Among 11 crystals of space group Cm, the search looks for a maximum zone-centre phonon frequency without LO shift of 686 cm⁻¹, allowing 20 cm⁻¹. Each candidate is calculated separately with PET-OMat-S in UPET. The following table gives the mean atomic mass of each candidate, known before the search.

\begin{tabular}{lr}
\hline
candidate & mean atomic mass (u) \\
\hline
SiGe & 50.36 \\
Ti2BiSbO6 & 52.25 \\
Al2B2SbN3 & 29.92 \\
Hf2Pt2SeS7 & 87.54 \\
TaVMoO8 & 41.44 \\
Si3Sn2C3 & 44.71 \\
YAlGaN3 & 37.94 \\
VSi5SnC5 & 30.84 \\
Ga3InAsN3 & 55.12 \\
Al5In3P8 & 45.45 \\
K3Na3Cu6As4 & 54.20 \\
\hline
\end{tabular}

Earlier results for crystals of space group Cm show that those with a higher mean atomic mass mostly have a lower maximum zone-centre phonon frequency without LO shift. This guides the choice of candidates.

First, Ga3InAsN3 is calculated. Result: 567 cm⁻¹. The result falls short of the target. Next comes SiGe, whose mean atomic mass is lower at 50.36 u. Result: 467 cm⁻¹. The result for SiGe moved away from the target, against the rule of thumb. The mean atomic mass alone does not decide the outcome. The search continues. Since the value is below the target, the search moves to a lower mean atomic mass. YAlGaN3, at 37.94 u, yields 699 cm⁻¹. With this result inside the tolerance, the crystal is identified and the search is complete after three runs.